# Finding the biaxial strain in the (110) plane that gives AlAgTe2 (I-42d) a chosen density

We look for the biaxial strain in the (110) plane at which AlAgTe2 (I-42d) has a density of 5.36 g/cm³, within 0.01 g/cm³, using MACE-MPA-0+D3(BJ) in MACE. Keep in mind that runs can be done only at -1.6, -0.8, 0, +0.8 and +1.6 %.

At −1.6 %, the first result is 5.44 g/cm³.

So far the result is too high, and stretching a crystal usually lowers its density. That points to −0.8 % as the next setting. It gives 5.40 g/cm³.

From the last two runs, a linear estimate places the target at about 0.00 %. At 0 %, the nearest available setting, we obtain 5.36 g/cm³.

The result lies within the tolerance, and the search is done after three runs.